The question here was which of the 11 crystals that contain titanium reaches an elastic constant C11 of 87.4 GPa to within 10.0 GPa. I used PBE in CP2K 2026.2 and calculated the candidates one after the other. The table below lists the volume per atom of each candidate, taken from earlier calculations.

| candidate | structure | volume per atom (Å³) |
|---|---|---|
| Ti3Zn | Cu3Au type | 16.290 |
| TiW2 | I4/mmm | 16.073 |
| TiTaGe2 | R-3m | 17.830 |
| TiAl2 | fluorite | 19.958 |
| TiNbMo2 | Heusler | 16.436 |
| TiCoAs | half-Heusler | 14.762 |
| SrTiO3 | cubic perovskite | 12.310 |
| TiO2 | fluorite | 9.430 |
| Ba2TiPbO6 | P4mm | 15.309 |
| TiC | rock salt | 10.191 |
| ZrTiPb2O6 | P4/mmm | 13.642 |

For crystals that contain titanium, earlier results suggest that the elastic constant C11 is mostly lower when the volume per atom is larger. I used this rule to pick candidates.

I began the search with TiC and obtained 520.4 GPa.

Since the result was above the target, I moved to a larger volume per atom and tried TiAl2 (19.958 Å³), which gave 81.4 GPa.

This crystal matches the target of 87.4 GPa within the tolerance, which ended my search.